Looking through crystals that contain zinc for a crystal of the right formation energy

We want to find, among 14 crystals that contain zinc, one with a formation energy of -2.2476 eV/atom (within 0.0800 eV/atom). Each candidate is calculated in turn using MACE-MPA-0+D3(BJ) in MACE. Here is the volume per atom for each candidate, taken from earlier calculations:

\begin{tabular}{lrr}
\hline
candidate & structure & volume per atom (Å³) \\
\hline
MgZn4O5 & R3m & 12.111 \\
Mg3Zn2O5 & I4/mmm & 9.618 \\
Mg3ZnSi2Ge2O12 & P1 & 10.738 \\
ZnCdGeO4 & Pmma & 11.988 \\
Zn2Cd2GeSnO8 & Pmm2 & 12.548 \\
MgZnO2 & P-6m2 & 11.275 \\
HfZnO3 & R3c & 11.708 \\
Zn3Te2S & Cmc2\_1 & 25.063 \\
MgZn2O3 & Cm & 12.041 \\
MgZnO2 & Cm & 11.969 \\
Zn3In3As2PTe3 & Cm & 27.983 \\
ZnSnO2 & P4mm & 16.503 \\
MgZn2O3 & P3m1 & 12.048 \\
MgZn3O4 & Pm-3m & 9.834 \\
\hline
\end{tabular}

Among crystals that contain zinc, the earlier results show a trend: a larger volume per atom mostly comes with a higher formation energy. This tells us where to look.

The first candidate is ZnSnO2, with a formation energy of -1.2600 eV/atom.

Since the result is too high, I moved to a crystal with a smaller volume per atom, namely Mg3Zn2O5 (9.618 Å³), which gives -2.3727 eV/atom.

The linear estimate from the last two results is a volume per atom of roughly 10.392 Å³. Mg3ZnSi2Ge2O12, with 10.738 Å³, is the closest of those left, and its result is -2.5517 eV/atom.

Against the trend, Mg3ZnSi2Ge2O12 ends up further from the target. That means the volume per atom does not account for everything. Since the result is too low, I moved to a crystal with a larger volume per atom, namely Zn2Cd2GeSnO8 (12.548 Å³), which gives -1.5770 eV/atom.

A straight line through the last two results puts the target at a volume per atom of about 11.303 Å³. Of the remaining candidates, MgZnO2 (P-6m2) is closest, at 11.275 Å³, and it gives -2.2010 eV/atom.

This crystal matches the target within tolerance, which ends the search.